Here the question is at what biaxial strain in the (0001) plane the minimum direct gap of SnS2 (P6_3mc) comes to 1.32 eV within 0.02 eV, and it is answered by PBE+D3 calculations run in CP2K 2026.2. Only the settings -1.6, -0.8, 0, +0.8 and +1.6 % were accessible in the calculations.

Starting at +0.8 %, the calculation yields 1.13 eV.

One value that is too low does not indicate how the setting should change, so 0 % is tried next and gives 1.32 eV.

This lies within the tolerance, so the search ends here.